The aim is to find the biaxial strain in the (110) plane at which the volume per atom of TaAl3 (I4/mmm) equals 15.0 Å³ to within 0.1 Å³. I use PET-OMAD-S calculations carried out with UPET 0.3.1. The settings available to me were -3.6, -2.4, -1.2 and 0 %, and I have no results in between.

A first calculation at -1.2 % results in 15.3 Å³. At this point my result was too high. It is known that stretching a crystal usually gives it more volume, so the next setting I chose was -2.4 %, and it yielded 15.0 Å³. This matches the target of 15.0 Å³ within the tolerance, so I stopped the search after two runs.